Task: tune the share of P replaced by As until Cs2SiP2 (Ibam) has a band gap of 1.087 eV, within 0.009 eV. All runs are PBE+D3(BJ) in CP2K. The structures used here were relaxed with PBEsol first. The available settings are limited to 0, 25, 50, 75 and 100 %, and the answer must be sought among these.

First run at 25 %: 1.179 eV. Too high so far. To see which direction helps, a second run at 50 %: 1.127 eV. The linear estimate says about 69 %. We ran the nearest available setting, 75 %, and got 1.081 eV. That matches 1.087 eV within the tolerance. Search finished.